Crystals that contain sulfur: crystal with a given minimum direct gap

Of 14 crystals that contain sulfur, one with a minimum direct gap of 3.2 eV, within 0.1 eV, is sought. Each candidate is calculated in turn with WC in FLEUR MaX-R8.1. All structures were first relaxed with PBE.

Each candidate, with its mean atomic mass, which is already known:

| candidate | mean atomic mass (u) |
|---|---|
| Pb3Te2S (P-3m1) | 151.5 |
| Rb2PtS2 (Immm) | 86.0 |
| FeS2 (Pnnm) | 40.0 |
| ZrHfS4 (P-4m2) | 66.3 |
| LaAgTeS (P2_1/c) | 101.6 |
| ZnCdSeS (Pmm2) | 72.2 |
| Cd3Sn3Se5S (P3m1) | 93.4 |
| Cd6TeSe2S3 (P31m) | 88.0 |
| Ga2CS (R3m) | 45.9 |
| SnPbTeS (R3m) | 121.4 |
| MgS (P6_3mc) | 28.2 |
| ZnS (P6_3mc) | 48.7 |
| Mg3Cd3Se5S (P3m1) | 69.8 |
| NaBiS2 (Fdd2) | 74.0 |

Earlier results for crystals that contain sulfur show that those with a higher mean atomic mass mostly have a smaller minimum direct gap. This guides the choice among the candidates.

First candidate: Mg3Cd3Se5S, with a minimum direct gap of 1.0 eV. The result falls short of the target. Next: MgS, whose mean atomic mass is lower (28.2 u). Result: 3.2 eV. This crystal is the one sought, and the search ends.